**CoCu (WC type): the thickness of a film with (11-20) faces that gives a chosen mean nearest-neighbour distance**

The mean nearest-neighbour distance of CoCu (WC type) is to be brought to 2.3138 Å, within 0.0020 Å, by choosing the thickness of a film with (11-20) faces. The calculations use the unnamed code with PBEsol. Calculations can be done at 3.7, 4.9, 6.1 and 7.4 Å and at no other setting.

A first calculation at 6.1 Å yields 2.3577 Å.

The result exceeds the target, and a single run gives no direction. A second run at 3.7 Å yields 2.3128 Å. With this value the target of 2.3138 Å is met, and no further run is needed.